Which of 12 crystals that contain iodine had a maximum zone-centre phonon frequency without LO shift of 320.2 cm⁻¹, within 10.0 cm⁻¹? To find out, we calculated the maximum zone-centre phonon frequency without LO shift of one candidate at a time, using PBE in VASP 6.6.1. We already had the mean atomic mass of all candidates, as shown in the table below.

| candidate | structure | mean atomic mass (u) |
|---|---|---|
| CsTlIBr | P4/mmm | 136 |
| Hf2Ge2PI | P4mm | 110 |
| Pd8PI | P-4 | 101 |
| ScSnSe2I | I-4m2 | 90 |
| Hf2Sn2PI | P4mm | 125 |
| PbIF | P4/nmm | 118 |
| CaMgAsI | Pmm2 | 67 |
| BaPbAsI | Pmm2 | 137 |
| MgZnPI | P3m1 | 62 |
| NaLaAsI | P4/mmm | 91 |
| Cs2SnI4Br2 | I4/mmm | 117 |
| RbI | CsCl type | 106 |

We used a trend seen in earlier results for crystals that contain iodine: those with a higher mean atomic mass mostly had a lower maximum zone-centre phonon frequency without LO shift. This guided which candidate we picked.

As the first candidate we took NaLaAsI. The result was 175.4 cm⁻¹. The result was below the target. We therefore picked MgZnPI, with a lower mean atomic mass of 62 u, and got 374.6 cm⁻¹. A straight line through the last two results gave about 70 u for the mean atomic mass we needed. The closest candidate still available was CaMgAsI, at 67 u, and it gave 325.4 cm⁻¹. Since this matched the target of 320.2 cm⁻¹ closely enough, we had found the crystal we wanted.